For Sb (R-3m), the biaxial strain in the (0001) plane that brings the volume per atom to 32.802 Å³ within 0.060 Å³ was sought through calculations with PBE in SIESTA 5.4.2. Results can be obtained at 0, +1.2, +2.4 and +3.6 %, and at no other settings.

A first run was made at 0 % and gave 32.472 Å³. The result up to this point was too low. This, together with the fact that stretching a crystal usually gives it more volume, led to +2.4 % being calculated next, and 33.194 Å³ was obtained. By a linear estimate, the target is reached at about +1.1 %. The run at the nearest setting, +1.2 %, yielded 32.834 Å³. This lies within the tolerance, and the search was ended after three runs.